**Finding the biaxial strain in the (0001) plane that gives In2SeS (P-3m1) a chosen band gap**

For In2SeS (P-3m1), what biaxial strain in the (0001) plane gives a band gap of 1.08 eV within 0.01 eV? Calculations with HSE06@PBE, done in GPAW 26.7.0, will tell us. Keep in mind that a different method, PBE+D3(BJ), was used to relax the crystal structures before these calculations were done. The available settings are -0.5, 0, +0.5 and +1 %. Any answer therefore has to be one of these values.

To start, we try 0 %, which gives 1.27 eV. We are above the target. To learn which way to go, we need a second run, and at -0.5 % it gives 1.36 eV.

A linear estimate from the last two runs puts the target at roughly +1.06 %. The nearest setting available is +1 %, and the run there yields 1.08 eV. This result meets the target within the tolerance, so we stopped the search at this point.